## Finding the biaxial strain in the (001) plane that gives Ga7SbAs6 (I-4m2) a target volume per atom

At which biaxial strain in the (001) plane does the volume per atom of Ga7SbAs6 (I-4m2) come to 24.680 Å³, within 0.040 Å³? To answer this, PET-OMat-S calculations are run in UPET at several settings. Only the settings -1.6, -0.8, 0, +0.8 and +1.6 % can be computed.

At −1.6 %, the first calculation gives 24.230 Å³. The next setting follows from the fact that stretching a crystal usually gives it more volume. Since the value so far is too low, the run is made at 0 %, and the result is 24.678 Å³. The search is complete after two runs, because this value is within the tolerance.